Target: a net spin moment per atom of 1.39 μB, within 0.03 μB. Candidates: 10 crystals of space group Pmmm that contain palladium. Each is calculated in turn with PBE, using GPAW 26.7.0. The geometries come from a prior relaxation with PBEsol. Known densities of states near the Fermi level of the candidates, from earlier calculations:

\begin{tabular}{lr}
\hline
candidate & DOS within 0.2 eV of the Fermi level (states/eV per atom) \\
\hline
Co3Pd & 1.0 \\
FeNiPdRh & 0.8 \\
MnFeCoPd & 0.9 \\
Fe2Ni4PdPt & 0.8 \\
CoNiPdPt & 1.3 \\
FePd2Pt & 0.9 \\
Fe2PdPt & 0.6 \\
Co2PdPt & 1.1 \\
MnNiPdPt & 0.9 \\
FeCoNiPd & 0.7 \\
\hline
\end{tabular}

Since earlier results for crystals of space group Pmmm that contain palladium mostly pair a higher density of states near the Fermi level with a smaller net spin moment per atom, the search is guided by the density of states near the Fermi level. MnNiPdPt is calculated first and gives 1.14 μB. The result is below the target. A lower density of states near the Fermi level is needed, so Fe2Ni4PdPt (0.8 states/eV per atom) comes next and gives 1.17 μB. The value falls short of the target, so the choice moves to a lower density of states near the Fermi level. FeCoNiPd (0.7 states/eV per atom) gives 1.38 μB. This matches the target of 1.39 μB, so this crystal is the one sought. The search ends after three runs.